Using PET-OMat-S+D3(BJ) in UPET 0.3.1, we looked for the strain along [1-100] under uniaxial stress at which the volume per atom of Ca3AsPO8 (R3m) equals 12.14 Å³ to within 0.01 Å³. Because runs can only be done at -2.4, -1.2, 0, +1.2 and +2.4 %, the question has to be settled at one of these settings.

Starting from +1.2 %, the result is 12.20 Å³. Our current value is too high. Physics points the way here: stretching a crystal usually gives it more volume. Following that, we moved to 0 % and obtained 12.13 Å³.

With that, the result sits within the tolerance of the target, and the search closes after two runs. By interpolation between the runs, exactly 12.14 Å³ corresponds to about +0.17 %.